**Setting the band gap of InS (single layer) by way of the biaxial strain in its plane**

At which biaxial strain in its plane does the band gap of InS (single layer) reach 1.329 eV, within 0.050 eV? Calculations with r2SCAN in VASP 6.6.1 should answer this. The structures come from an earlier relaxation with PBEsol. Keep in mind that runs are restricted to 0, +1.5, +3 and +6 %.

The first run, at +3 %, gives 1.871 eV.

That is too high. One run alone does not tell which way to go, so the next is at 0 %. It gives 2.427 eV.

The last two runs, joined by a straight line, point to about +5.9 %. So the next run is at +6 %, the nearest setting available, and it gives 1.342 eV.

That is within the tolerance, so the search stops here.